Selecting from crystals that contain zirconium by band gap

The target is a band gap of 2.3 eV, with a tolerance of 0.2 eV. We compute candidates from 13 crystals that contain zirconium one after the other, using PBEsol in Quantum ESPRESSO. For each candidate, the mean nearest-neighbour distance is known from earlier calculations. The table lists these values.

```
candidate          structure  mean nearest-neighbour distance (Å)
Zr3Ta3Sn2               Pmm2                                 2.74
ZrO2                I4_1/amd                                 2.07
SrZrO3      cubic perovskite                                 2.24
ZrNbCN                P4/nmm                                 2.21
ZrTiGe2O6               I4mm                                 1.94
Zr3HfCr2N6             P-3m1                                 2.19
ZrHfTi2O8              I-4m2                                 1.85
ZrHfNi6                P-6m2                                 2.49
ZrHfCN                  P2/m                                 2.28
ZrMnF6                 Fm-3m                                 2.02
ZrHfTi2O8               P422                                 1.92
ZrGe               NiAs type                                 2.75
Zr3GeO8                I-42m                                 1.95
```

Among crystals that contain zirconium, a larger mean nearest-neighbour distance has mostly gone together with a smaller band gap in earlier results, and the search makes use of this.

For ZrHfCN, the first candidate, we obtain a band gap of 0.0 eV.

To raise the result, we pick ZrHfTi2O8 (I-4m2), whose mean nearest-neighbour distance is smaller at 1.85 Å. The calculation gives 3.5 eV.

Drawing a straight line through the last two results, we expect the target at a mean nearest-neighbour distance of about 2.00 Å. The nearest candidate left is ZrMnF6 (2.02 Å), which yields 2.4 eV.

This crystal matches the target of 2.3 eV, and the search stops after three runs.